Target: a pressure of -13 GPa for PbO (CsCl type), within 1 GPa. Setting: volume per atom. Method: PBEsol in the unnamed code. The available settings are limited to 16.069, 17.352, 17.489 and 19.36 Å³.

We start at 16.069 Å³, which gives -2 GPa. The current value is too high. It is known that a smaller volume means a higher pressure, so 17.352 Å³ is the sensible next setting. It gives -8 GPa. The last step went the right way but not far enough, so the next run goes further, to 17.489 Å³. It gives -9 GPa. Since the last step helped but fell short, we continue to 19.36 Å³. The result is -14 GPa. That falls within tolerance, which finishes the search in four runs.